**The biaxial strain in the (11-20) plane that gives ZnTe (wurtzite) a chosen effective electron mass**

The aim is to find the biaxial strain in the (11-20) plane at which the effective electron mass of ZnTe (wurtzite) reaches 0.109 mₑ, within 0.002 mₑ. Calculations with HSE06 in VASP answer this. The set of possible settings was limited to -3, -1.5, 0, +1.5 and +3 %.

The first run, at −3 %, gives 0.201 mₑ. Since the first setting lies at one end of the range, a result that is too high leaves only one side open. The search moves to 0 %. This run gives 0.116 mₑ. The last step went the right way but not far enough. The next run is at +3 %, further on. It gives 0.109 mₑ. The tolerance is met, and the search stops after three runs.